Setting the energy above the undeformed crystal of Ca (fcc) by shear strain ε_xy

This section determines the shear strain ε_xy at which Ca (fcc) has an energy above the undeformed crystal of 1.6 meV/atom, within 0.2 meV/atom, using PBE in the unnamed plane-wave code. Only the following settings are available for the runs: +0.29, +0.57, +0.86, +1.14, +1.43, +1.71 and +2 %.

The first run, at +0.57 %, gives 0.3 meV/atom.

So far the value is too low. Since the energy rises as the crystal is deformed further, the next setting lies on the side that corrects this, and +1.14 % gives 1.1 meV/atom.

The last step went the right way but not far enough, so the next run is at +1.43 %, further on. It gives 1.7 meV/atom.

Since the result falls within the tolerance of the target, the search ends.